Among 10 crystals that contain sulfur, find one with an effective hole mass of 0.35 mₑ (tolerance 0.02 mₑ). Calculations: PBE in Quantum ESPRESSO 7.5, one candidate per run. The crystal structures used here were relaxed with PBEsol first.

Each candidate's band gap, from earlier calculations:

```
candidate         band gap (eV)
ZnCdHgS3 (P3m1)            0.55
RbLaS2 (R-3m)              2.62
KLiS2 (P3m1)               1.43
MgZnCd2S4 (P3m1)           1.58
CdS (P6_3mc)               1.16
Na3PSe2S2 (P2_1)           1.50
AuAsP2S7 (C2)              0.92
BaZrS3 (Pnma)              0.99
CdS (wurtzite)             1.19
CdPb3S4 (R-3m)             0.61
```

The choice uses a trend from earlier results for crystals that contain sulfur: where the band gap is larger, the effective hole mass is mostly larger too. Starting with RbLaS2: 0.78 mₑ. Above the target. A smaller band gap is tried with MgZnCd2S4 (1.58 eV), which gives 0.50 mₑ. A linear estimate from the last two points gives a band gap of about 1.02 eV. BaZrS3 (0.99 eV) is nearest and gives 0.36 mₑ. This crystal fits, so the search stops.